# Finding the biaxial strain in the (010) plane that gives Si3GeO8 (C2/m) a target density

We want to find the biaxial strain in the (010) plane at which Si3GeO8 (C2/m) has a density of 4.46 g/cm³, to within 0.01 g/cm³, using rigid-ion Morse in LAMMPS. The calculations can only be carried out at -1, 0, +1 and +2 %, so the answer has to come from among these settings.

At 0 %, the first calculation yields 4.58 g/cm³. Our current value is too high. Physics points the way here: stretching a crystal usually lowers its density. Following that, we moved to +2 % and obtained 4.46 g/cm³. The result is within the tolerance, which completes the search after two runs.